A crystal with a band gap of 1.68 eV, within 0.07 eV, was sought among 15 crystals of space group P3m1 that contain selenium. The band gap was calculated for one candidate after another with PBE0@PBE in GPAW 26.7.0. The crystal structures had been relaxed with PBEsol before these calculations were made.

The following table lists the mean atomic mass of each candidate, as already known:

| candidate | mean atomic mass (u) |
|---|---|
| MgZn5Se6 | 68.75 |
| Zn3SeS2 | 56.54 |
| Y2CdSe4 | 86.59 |
| Cd5SnSe4S2 | 88.40 |
| BeCdSeS | 58.11 |
| Zn3TeSeS | 72.46 |
| Cd5HgSe4S2 | 95.22 |
| Mg2SeS | 39.91 |
| Be3HgSeS3 | 50.35 |
| MgCdSe2 | 73.66 |
| Zn2Cd2SeS3 | 66.34 |
| Cd2TeSe | 107.85 |
| ZnCd5Se4S2 | 83.95 |
| MgCd5Se4S2 | 80.53 |
| Zn3CdSeS3 | 60.46 |

For crystals of space group P3m1 that contain selenium, a higher mean atomic mass has been found in earlier results to go mostly with a smaller band gap. The choice was guided by this.

The first candidate taken was Y2CdSe4, and its band gap came out as 2.09 eV. The result exceeded the target, and Cd5HgSe4S2, whose mean atomic mass was 95.22 u, was chosen for its higher mean atomic mass. It gave 1.69 eV. The tolerance is met, so this is the crystal that was being looked for.